For Zn3CdO4 (Amm2), the share of Zn replaced by Mg is sought that gives a band gap of 0.806 eV, with a tolerance of 0.070 eV. All runs use PBE in Quantum ESPRESSO. Before these calculations, all structures were relaxed with PBEsol. Only the settings 0, 33.3, 66.7 and 100 % are available for the calculations.

Starting at 0 %, the calculation yields 0.380 eV.

Since the result at the extreme setting was already too low, the search continues on the one remaining side with 33.3 %, which gives 0.767 eV. The value is within the tolerance, which ends the search after two runs.